Our search covers 11 crystals of space group I4_1md. The target is an elastic constant C13 of 95.11 GPa with a tolerance of 3.00 GPa. Each step is one calculation with SevenNet-l3i5 in SevenNet 0.13.0.

Earlier calculations provide a useful starting point. The table lists the mean nearest-neighbour distance of every candidate.

```
candidate  mean nearest-neighbour distance (Å)
NbN                                     2.2277
TaAs                                    2.6279
NbP                                     2.5449
GaIrO4                                  1.9573
NbAs                                    2.6400
LaAlGe                                  2.7556
AlIrO4                                  1.9054
HfGeO4                                  1.9347
HfVO4                                   1.9561
TiMoN                                   2.0722
HfNbO4                                  2.0459
```

In earlier results for crystals of space group I4_1md, crystals with a larger mean nearest-neighbour distance mostly show a lower elastic constant C13. The choice of candidate follows this trend.

The search opens with TaAs, whose elastic constant C13 turns out to be 146.43 GPa.

That is too high, so next we pick a crystal with a larger mean nearest-neighbour distance: LaAlGe, at 2.7556 Å. It gives 57.95 GPa.

A linear estimate from the last two results points to a mean nearest-neighbour distance of about 2.7020 Å. Among the remaining crystals, NbAs is closest at 2.6400 Å, and it yields 138.63 GPa.

In all, three runs were made, and none produced the crystal we were after. The rule that steered the search, read together with these results, places the wanted mean nearest-neighbour distance between 2.6400 Å and 2.7556 Å. No untried candidate has a value there. The closest was LaAlGe, at 57.95 GPa.